## Finding the pressure at which TiRu (CsCl type) reaches a target lattice parameter a

This workflow looks for the pressure that brings the lattice parameter a of TiRu (CsCl type) to 3.0285 Å, allowing a deviation of 0.0020 Å, and answers the question with PBEsol calculations in ABINIT. No runs can be made between the listed settings, which are 0, 2.5, 5, 7.5 and 10 GPa.

Starting at 2.5 GPa, the workflow obtains 3.0383 Å. The latest result is too high. The next setting is taken from the side indicated by the fact that pressure usually shortens the lattice parameters, so the search proceeds to 7.5 GPa, where the value is 3.0185 Å.

From the last two points, a linear estimate places the target at roughly 5.0 GPa. The run at 5 GPa, the closest setting on offer, returns 3.0281 Å. This result lies within the tolerance around the target of 3.0285 Å, so the search stops here after three runs.